The task is to find, among 8 crystals of space group Pmm2 that contain nitrogen, one with a minimum direct gap of 3.572 eV, within 0.100 eV. Candidates are calculated one after another with LAK in VASP. The structures were not relaxed with the method used for these calculations. They come from an earlier relaxation with rev-vdW-DF2. Each candidate is listed with its mean atomic mass, which is known beforehand.

| candidate | mean atomic mass (u) |
|---|---|
| AlB3N4 | 14.4 |
| InB3N4 | 25.4 |
| InBN2 | 38.4 |
| Al3Ga5N8 | 33.9 |
| AlBN2 | 16.5 |
| ScBN2 | 20.9 |
| GaB3As2N2 | 35.0 |
| Al3B5N8 | 15.4 |

For crystals of space group Pmm2 that contain nitrogen, earlier results suggest that the minimum direct gap is mostly smaller where the mean atomic mass is higher. We use this as a guide.

1. The search begins with ScBN2, for which the minimum direct gap is 1.030 eV.
2. Because the last result is too low, the next choice is AlB3N4, a crystal with a lower mean atomic mass (14.4 u). It gives 3.515 eV.

This crystal therefore meets the target of 3.572 eV, and the search is complete.